This entry determines, by calculations with PBE in GPAW, the biaxial strain in the (001) plane that brings the mean nearest-neighbour distance of Na3NbO8 (I-42m) to 1.7796 Å within 0.0010 Å. Runs can be performed only at -2, -1, 0, +1 and +2 %.

A first run at 0 % gives 1.7643 Å. It is known that stretching a crystal usually moves its atoms apart. With the current value too low, the appropriate next setting is therefore +2 %, giving 1.7794 Å. The result meets the target within the tolerance, and the search stops here, after two runs.